Among 14 sheets that contain oxygen, the task is to find one with a work function of 7.91 eV, within 0.10 eV. Candidates were run with rev-vdW-DF2 in VASP 6.6.1, one by one.

Previous calculations already provide the mean nearest-neighbour distance for all candidates. They are collected in the table.

```
candidate                              form  mean nearest-neighbour distance (Å)
TiBrO                              2 layers                               2.2147
PdWO4                              2 layers                               1.9486
TaMoO4                             2 layers                               2.0533
VClO                           single layer                               2.0831
IrO2                           single layer                               2.0267
MnOF                               2 layers                               1.8990
FeClO                              2 layers                               2.0489
NbFeSe2O2                          2 layers                               2.1362
CoI2O8                         single layer                               1.8274
TiClO                          single layer                               2.1277
CuSn2O3                        single layer                               2.1505
In2O       turned 180°, In over a deeper In                               2.4426
CuO2                               4 layers                               1.9365
CoO2            parallel, O over a deeper O                               1.8672
```

For sheets that contain oxygen, previous calculations suggest a simple rule: where the mean nearest-neighbour distance is larger, the work function is mostly smaller. The next candidate is picked accordingly.

1. First in line is TaMoO4. Its work function is 7.55 eV.
2. The result lies below the target. We therefore moved to a smaller mean nearest-neighbour distance and tried IrO2 (2.0267 Å), which gives 6.64 eV.
3. The result for IrO2 moved away from the target, against the rule of thumb, so the mean nearest-neighbour distance is not all that matters. The search continues. Since the value is too low, the next candidate should have a smaller mean nearest-neighbour distance. That is CoO2, at 1.8672 Å, and it yields 7.93 eV.

So this is the crystal we were after, and no further candidates need checking.